Which of 13 crystals of space group P-3m1 had a band gap of 4.98 eV, to within 0.20 eV, was determined by calculating one candidate at a time with HSE06 in VASP. The crystal structures had been relaxed beforehand with PBEsol. The table below gave the known mean atomic mass of each candidate.

```
candidate	mean atomic mass (u)
Ca3Sb2	72.8
Ga2InN3	49.4
Zr2HfO6	50.8
NaLi2H3	6.6
Cd5HgSe6	103.0
BaAg2S2	83.4
W2MoO9	50.6
LaScO3	46.4
SiGe2	57.8
CaBe2As2	41.6
Mg2GeO4	26.5
Mg2ZnS3	35.0
Fe2N	41.9
```

The choice of candidates followed earlier results for crystals of space group P-3m1, in which a higher mean atomic mass mostly came with a smaller band gap.

1. Mg2ZnS3 was calculated first and gave 2.66 eV.
2. This was too low, so a crystal with a lower mean atomic mass came next: NaLi2H3, with 6.6 u. It gave 4.88 eV.

With this result, the crystal that had been sought was found after two runs.